Our question is at what biaxial strain in the (001) plane the density of SiGe3Sn4 (Cm) reaches 5.14 g/cm³, allowing a tolerance of 0.02 g/cm³. To answer it, we run calculations with PW91 in VASP. Only -3, -1.5, 0, +1.5 and +3 % are available as settings for the runs, and any answer must be chosen from among them.

At 0 %, the starting point of the search, the result is 5.05 g/cm³. Because the current value is too low, we need to push it the other way. Here a basic physical fact helps: stretching a crystal usually lowers its density. Following it, we choose -1.5 % and obtain 5.15 g/cm³.

The run at -1.5 % gives 5.15 g/cm³, which meets the target, and the search ends here after two runs. Interpolating between the calculated points, we estimate that the value would be exactly 5.14 g/cm³ at roughly -1.35 %.